**How we set the maximum zone-centre phonon frequency without LO shift of GaBSbP (P3m1) by changing the biaxial strain in the (10-10) plane**

The question was at which biaxial strain in the (10-10) plane the maximum zone-centre phonon frequency without LO shift of GaBSbP (P3m1) would reach 659.9 cm⁻¹, within 2.0 cm⁻¹, and we answered it with LDA calculations in VASP. Only the settings -1.6, -0.8, 0, +0.8 and +1.6 % are admissible for the calculations.

At +0.8 %, the starting point, the calculation gave 664.9 cm⁻¹.

That was too high, and from one run we could not tell which way to move, so we ran a second one at +1.6 %. It gave 653.0 cm⁻¹. So the search ended without a setting that hit 659.9 cm⁻¹. The results for +0.8 % and +1.6 % sat on either side of it, and no setting lay between those two. Neither was within the tolerance. The nearer was +0.8 %, giving 664.9 cm⁻¹. By linear interpolation the target would have been reached at about +1.14 %.